The density of MnFeNi9Pt (P4mm) as a function of biaxial strain in the (001) plane: locating a target value

Our question concerns MnFeNi9Pt (P4mm): which biaxial strain in the (001) plane yields a density of 10.69 g/cm³ within 0.02 g/cm³? We proceed by running PBEsol calculations in VASP 6.6.1. Calculations are available only at -3.6, -2.4, -1.2 and 0 %, so the answer has to be one of these settings.

The search opens with a run at -1.2 %, which gives 10.56 g/cm³. -3.6 % is the next choice: the value is too low, and stretching a crystal usually lowers its density. It yields 10.81 g/cm³.

The linear estimate from the last two runs is about -2.4 %. The nearest setting we can use is -2.4 %, giving 10.68 g/cm³. This is within the tolerance, so the search ends here.